Pressure required for a target volume per atom in GeSnN2 (I-42d)

Calculations with r2SCAN in VASP determine the pressure at which the volume per atom of GeSnN2 (I-42d) comes to 13.560 Å³, within 0.080 Å³. The available settings are limited to 0, 4, 8 and 16 GPa.

The run at 0 GPa comes first and gives 14.453 Å³. So far the value was too high. The next setting, 8 GPa, lies on the side indicated by the fact that pressure lowers the volume per atom. Its result was 13.505 Å³. This is within the tolerance. The search ends after two runs. The runs, interpolated, put exactly 13.560 Å³ at about 7.54 GPa.